**Finding a crystal with a given formation energy among crystals that contain magnesium**

Which of 13 crystals that contain magnesium has a formation energy of −1.0339 eV/atom, within 0.1000 eV/atom? To answer this, PBEsol calculations are run in SIESTA 5.4.2 on one candidate after another. For each candidate, the mean nearest-neighbour distance is already known from earlier calculations. These values are listed below.

```json
[
  {"candidate": "Mg3Cd2Te2Se3", "structure": "R3m", "mean nearest-neighbour distance (Å)": 2.6590},
  {"candidate": "MgZnNF", "structure": "P-6m2", "mean nearest-neighbour distance (Å)": 2.0324},
  {"candidate": "Mg2SeS", "structure": "C2/c", "mean nearest-neighbour distance (Å)": 2.6305},
  {"candidate": "Mg5ZnAl2", "structure": "Amm2", "mean nearest-neighbour distance (Å)": 2.9549},
  {"candidate": "Mg5HgTeSe4S", "structure": "Cm", "mean nearest-neighbour distance (Å)": 2.5765},
  {"candidate": "Mg5CdO6", "structure": "P4/mmm", "mean nearest-neighbour distance (Å)": 2.1046},
  {"candidate": "Y2Mg3In3", "structure": "P-6m2", "mean nearest-neighbour distance (Å)": 3.0070},
  {"candidate": "Mg6AsP3", "structure": "R-3m", "mean nearest-neighbour distance (Å)": 2.6120},
  {"candidate": "MgF2", "structure": "rutile", "mean nearest-neighbour distance (Å)": 2.0023},
  {"candidate": "Mg2Ge3", "structure": "C2/m", "mean nearest-neighbour distance (Å)": 2.8718},
  {"candidate": "Sr4MgCdSi4O14", "structure": "P-4", "mean nearest-neighbour distance (Å)": 1.8144},
  {"candidate": "Li2MgPb", "structure": "Heusler", "mean nearest-neighbour distance (Å)": 2.9323},
  {"candidate": "MgRuO3", "structure": "R-3", "mean nearest-neighbour distance (Å)": 1.9925}
]
```

For crystals that contain magnesium, it is known from earlier results that the mean nearest-neighbour distance and the formation energy mostly rise together: those with a larger mean nearest-neighbour distance tend to have a higher formation energy. This served as a guide in choosing.

The first candidate is Sr4MgCdSi4O14, and its formation energy comes out as −3.0122 eV/atom. With the result too low, Mg5HgTeSe4S is chosen next for its larger mean nearest-neighbour distance of 2.5765 Å. It gives −1.0218 eV/atom. With this result the search is complete: this crystal is the one that was looked for, and it took two runs to find it.